I search for the biaxial strain in the (110) plane that brings the mean nearest-neighbour distance of BaSrTi2O6 (P4/mmm) to 2.144 Å ± 0.001 Å, calculating with PBEsol in VASP. The settings I can compute are limited to 0, +1.2, +2.4 and +3.6 %.

I start at 0 % and obtain 2.131 Å. The value so far is too low. Since stretching a crystal usually moves its atoms apart, I moved to +1.2 %, which gives 2.135 Å.

A straight line through the last two runs reaches the target at about +3.9 %. The nearest available setting is +3.6 %, which gives 2.144 Å. This result lies within the tolerance of the target, and I stop after three runs.